The target is a density of 5.936 g/cm³ for Sr3HfTiO7 (I4mm), with a tolerance of 0.020 g/cm³. The setting varied is the biaxial strain in the (110) plane. Each run uses PBEsol in VASP. Calculations are available only at -2, -1, 0, +1 and +2 %.

The search starts at -2 %. The result is 6.245 g/cm³. A result that is too high calls for a change of setting. The change is chosen because stretching a crystal usually lowers its density. -1 % is taken next. It yields 6.165 g/cm³.

The straight line through the last two points gives +1.9 %. The nearest possible setting is +2 %. There the value is 5.930 g/cm³. The result matches the target of 5.936 g/cm³ within the tolerance. No further run is needed.